## Share of Pd replaced by Ni needed for a given lattice parameter b in Pd2B (Pnnm)

This entry records a search for the share of Pd replaced by Ni at which Pd2B (Pnnm) attains a lattice parameter b of 3.9238 Å to within 0.0200 Å, using PBEsol in VASP 6.6.1. For this question the available runs cover 0, 12.5, 62.5 and 75 % only.

The search begins at 12.5 %, where the result is 5.0192 Å. This is too high, and since a single run does not show which way to go, a second one is made at 62.5 %, giving 3.9649 Å. The direction is right but the distance too short. At 75 %, further along, the value comes out at 3.8897 Å. The search ends without a setting inside the tolerance. The target of 3.9238 Å lies between the results for 62.5 % and 75 %, which are neighbours among the available settings, but both miss it. The closest is 75 %, with 3.8897 Å. Interpolating linearly between them places the target at roughly 69 %.